Os (hcp): finding the shear strain between [0001] and [1-100] that gives a chosen mean nearest-neighbour distance

Which shear strain between [0001] and [1-100] puts the mean nearest-neighbour distance of Os (hcp) at 2.683 Å, within 0.001 Å? Calculations with PBE in Quantum ESPRESSO settle it. Runs are only available at 0, +0.75, +1.5 and +2.25 %.

A first run at 0 % gives 2.692 Å. The value from the first run, at the edge of the available settings, is too high. That leaves one direction only, and +1.5 % gives 2.673 Å. A linear estimate from the last two runs points to about +0.71 %, so I ran the nearest setting, +0.75 %: 2.682 Å. Close enough to 2.683 Å, so that ends the search after three runs.